Calculations with PBE, run in the unnamed code, can tell us at which biaxial strain in the (001) plane the maximum zone-centre phonon frequency without LO shift of Cr4AlCuS8 (F-43m) comes to 404.2 cm⁻¹, within a tolerance of 2.0 cm⁻¹. Only the following settings can be computed: -1.5, -0.75, 0, +0.75 and +1.5 %.

At 0 %, the starting point, the result is 398.0 cm⁻¹. That is too low, and a single run does not show which way to move, so a second run is made at +0.75 %. It gives 393.9 cm⁻¹. The wrong direction, as it turned out. A run at -0.75 %, on the other side, yields 408.0 cm⁻¹. Two adjacent settings, -0.75 % and 0 %, produce results on opposite sides of 404.2 cm⁻¹, but both are too far from it to count. The search therefore finds no suitable setting. The closest result belongs to -0.75 %, at 408.0 cm⁻¹, and linear interpolation between the two puts the target near -0.46 %.